### Finding a crystal with a target minimum optical phonon frequency among crystals that contain zinc

Among 12 crystals that contain zinc, I looked for one with a minimum optical phonon frequency of 100.3 cm⁻¹ (within 3.0 cm⁻¹), calculating candidates one by one with PBE in VASP.

The bulk modulus of each candidate is known from earlier calculations and is listed below.

```
candidate	structure	bulk modulus (GPa)
Zn2CuAg	P4/mmm	101
Zn4CdTe2S3	R3m	52
ZnCd3S4	P-43m	57
ZnSiO3	C2/m	165
LaZnPO	P4/nmm	73
Zn2Cd2Te3Se	R3m	41
MgZn6CdS8	P-42m	66
ZrZn2	cubic Laves	105
MgZnO2	Pmc2_1	122
ZnAl2Se4	I-4	38
ZnSnCl6	R-3	24
MgSc4ZnO8	F-43m	146
```

Among crystals that contain zinc, a higher bulk modulus has generally gone together with a higher minimum optical phonon frequency in earlier results. The selection here is guided accordingly.

For the first candidate, ZnCd3S4, the minimum optical phonon frequency comes out as 51.0 cm⁻¹.

Since the result is below the target, I chose a crystal with a higher bulk modulus, namely MgZnO2 (122 GPa), which gave 101.4 cm⁻¹.

This is the crystal in question, and the search ends after two runs.